## Target volume per atom of ScRu (CsCl type) and the corresponding share of Sc replaced by Ti

The question is at which share of Sc replaced by Ti the volume per atom of ScRu (CsCl type) comes to 14.926 Å³, within 0.090 Å³. It was answered by calculations with PET-OMAD-S using UPET 0.3.1. Results can be obtained at 0, 25, 50, 75 and 100 %, and at no other settings.

Initially, a value of 15.328 Å³ was obtained at 25 %. As the value was too high and the direction of change was not yet known, a second run was made at 0 %. It gave 15.838 Å³. A linear estimate from the last two runs places the target near 45 %. The run was made at 50 %, the closest setting available, and gave 14.871 Å³. The value agrees with the target of 14.926 Å³ within the tolerance, and the search was therefore stopped after three runs.